# The biaxial strain in the (010) plane at which ZnCd3Se4 (Cm) attains a chosen minimum direct gap

The aim here is to find the biaxial strain in the (010) plane at which ZnCd3Se4 (Cm) has a minimum direct gap of 0.594 eV to within 0.010 eV. We address this with PBEsol in VASP. Runs are available at -2, -1, 0, +1 and +2 % and at no other settings.

Beginning at -2 %, we find 0.643 eV. Because the first run was already at a limit of the range and came out too high, the remaining choices all fall on one side. -1 % was next in line and produced 0.637 eV. Since the previous step had not gone far enough, we moved further in the same direction, to 0 %, which gives 0.590 eV. This is within the tolerance of the target value, so the search ends here after three runs. For exactly 0.594 eV, interpolating between the runs gives a setting of about -0.09 %.